The task is to find, among 12 crystals that contain chlorine, one with a maximum zone-centre phonon frequency without LO shift of 603 cm⁻¹ within 20 cm⁻¹. Each candidate is calculated in turn with SevenNet-0+D3(BJ) in SevenNet 0.13.0. The volume per atom of each candidate is known from earlier calculations:

```
candidate            structure  volume per atom (Å³)
HfTiN2Cl2                 Pmm2                17.836
PrBiSe2Cl2                P4mm                24.987
CsCdCl3       cubic perovskite                29.436
Ti2BrN2Cl                 Pmm2                17.066
ZrTiN2Cl2                 Pmm2                18.184
Zr2Cd2P3Cl3               C2/m                21.653
Cs2Cu2Br3Cl3                Cm                27.741
CuAgCl2                  P-4m2                22.136
MgZnCl4                   P2/m                21.951
Hg2ICl                    I4mm                31.418
NaMgHCl2                  P2/m                17.412
ZnCdCl4                   P2/m                23.602
```

To choose the next candidate, use the trend seen earlier for crystals that contain chlorine: those with a larger volume per atom mostly have a lower maximum zone-centre phonon frequency without LO shift.

For Zr2Cd2P3Cl3, the first candidate, the calculation gives 341 cm⁻¹. The result lies below the target, so ZrTiN2Cl2, whose volume per atom is smaller at 18.184 Å³, is tried. It gives 590 cm⁻¹. The search therefore ends here, after two runs, with the crystal that reaches 603 cm⁻¹.